**Locating the biaxial strain in the (0001) plane that yields a desired band gap for CdCl2 (R-3m)**

At which biaxial strain in the (0001) plane does the band gap of CdCl2 (R-3m) reach 4.14 eV, within 0.01 eV? We answer this with r2SCAN calculations in GPAW. The crystal structures were relaxed beforehand with r2SCAN+D3(BJ). Only the settings -1.5, -0.75, 0, +0.75 and +1.5 % are admissible for the calculations.

Starting from -0.75 %, the calculation gives 4.16 eV.
The value is too high. To learn which way to move, a second run at +0.75 % is made, giving 4.05 eV.
Between -0.75 % and +0.75 % the result crosses the target, so the run at 0 % follows, giving 4.10 eV.
The target of 4.14 eV is bracketed by the neighbouring settings -0.75 % and 0 %, and no setting lies in between. Of the two, -0.75 % comes closer with 4.16 eV, still outside the tolerance. Linear interpolation suggests about -0.50 %.